Task: tune the strain along [0001] under uniaxial stress until GdCo3B2 (P6/mmm) has a density of 9.30 g/cm³, within 0.01 g/cm³. All runs are PBEsol in VASP. The available settings are limited to -3, -1.5, 0, +1.5 and +3 %, and the answer must be sought among these.

First run at -3 %: 9.40 g/cm³. The value so far is too high. Since stretching a crystal usually lowers its density, the next run uses -1.5 %, which gives 9.35 g/cm³. A straight line through the last two runs hits the target at about 0.0 %. The nearest available setting is 0 %, which gives 9.30 g/cm³. Close enough to 9.30 g/cm³, so we're done.